Let us ask at what biaxial strain in the (100) plane the volume per atom of CdCu2SiTe4 (I-42m) equals 27.28 Å³, allowing a tolerance of 0.06 Å³. The answer comes from calculations with r2SCAN, made in VASP. We are restricted to the settings -4.5, -3, -1.5 and 0 %, since these are the only ones for which calculations can be run.

Starting at 0 %, we find 28.01 Å³.

It helps here to recall that stretching a crystal usually gives it more volume. The value obtained so far is too high, so the next run uses -3 %, on the side this indicates, and yields 27.28 Å³.

This lies within the tolerance of the target, so the search ends after two runs.